Among 9 point defects in crystals that contain germanium, we look for one with a change in volume per atom of 2.711 %, within 0.300 %. The change in volume per atom is calculated with r2SCAN+D3(BJ) using GPAW 26.7.0, for one candidate after another. The following table shows the distance to the site's neighbours of the candidates, as found in earlier calculations.

```
candidate   crystal structure                      defect  mean distance to neighbours (Å)
GeSnSe3S                 P3m1   P-doped, cell of 24 atoms                             2.43
Si2Ge3SnN8               Imm2  Bi-doped, cell of 28 atoms                             2.23
GeO2                   rutile                       25% F                             2.23
Ge                    diamond                    6.25% Li                             2.74
Si4GeC3                 P-43m                      25% Ga                             2.15
SiGeSn2                  P3m1                      25% In                             2.75
Si4GeC5                 I-4m2  Ga-doped, cell of 50 atoms                             2.01
GeSeS                    P3m1  Ta-doped, cell of 27 atoms                             2.52
GeSnS4                   P3m1                    6.25% Cl                             2.65
```

Among point defects in crystals that contain germanium, earlier results show a general pattern: where the distance to the site's neighbours is larger, the change in volume per atom is mostly smaller. This helps guide the search. The search starts with GeSnS4 with 6.25% Cl, which gives 1.155 %. Below the target: a smaller distance to the site's neighbours is needed, and Ta-doped GeSeS, at 2.52 Å, gives 2.463 %. Since the result lies within the tolerance of the target, this is the crystal we were searching for.